## Finding the pressure that gives Cu (hcp) a target Fermi velocity

The task is to find the pressure that gives Cu (hcp) a Fermi velocity of 9.955 ×10⁵ m/s, to within 0.004 ×10⁵ m/s. The runs use PBE in SIESTA 5.4.2. Calculations are available only at the following settings: 0, 3, 6 and 9 GPa.

The first run, at 0 GPa, gives 9.898 ×10⁵ m/s. Starting at an extreme setting gave a value below the target. The remaining candidates therefore all lie on one side, and 6 GPa is tried next. The result is 9.952 ×10⁵ m/s. The search is complete, since the result now meets the target of 9.955 ×10⁵ m/s within the tolerance. It used two runs.